Memo: biaxial strain in the (001) plane needed to reach a target density for TiO2 (I4_1/amd)

The task is to locate the biaxial strain in the (001) plane at which TiO2 (I4_1/amd) reaches a density of 3.880 g/cm³, with a tolerance of 0.004 g/cm³. Calculations were done with r2SCAN in VASP 6.6.1. Runs are available only at -2, -1, 0, +1 and +2 %.

A first calculation at 0 % returns 3.858 g/cm³. At this stage the value is too low. Given that stretching a crystal usually lowers its density, −1 % is the setting to try. It returns 3.879 g/cm³. The result meets the target (3.880 g/cm³) within tolerance. Search complete.